Searching crystals of space group Fm-3m that contain oxygen for a given elastic constant C44

Problem: find a crystal among 12 crystals of space group Fm-3m that contain oxygen with an elastic constant C44 of 34 GPa, within 3 GPa. Method: calculate the elastic constant C44 with SevenNet-0 in SevenNet, candidate by candidate.

Earlier calculations give the formation energy of each candidate, as listed in the table below.

```
candidate	formation energy (eV/atom)
NaLaTi2O6	-3.0446
SrZrRu2O6	-1.4415
ScPb2SbO6	-1.8886
Sr2HfPbO6	-2.5236
SrNbRu2O6	-1.1233
Na2NbSbO6	-2.0007
Ba2TaAlO6	-3.0289
Ca6TiO8	-3.0390
BaSrHf2O6	-3.4080
BaCaSn2O6	-2.1598
Ba2NaRuO6	-1.8464
Ca6SnPbO2	-1.6178
```

In crystals of space group Fm-3m that contain oxygen, as earlier results show, the elastic constant C44 is mostly lower where the formation energy is higher. This points to which candidate to take.

1. The search starts with SrZrRu2O6, which gives 13 GPa.
2. The value falls short of the target, which points to a crystal with a lower formation energy. Ba2NaRuO6 has -1.8464 eV/atom, and its calculation gives 35 GPa.

This is the crystal we were looking for, so the search ends here.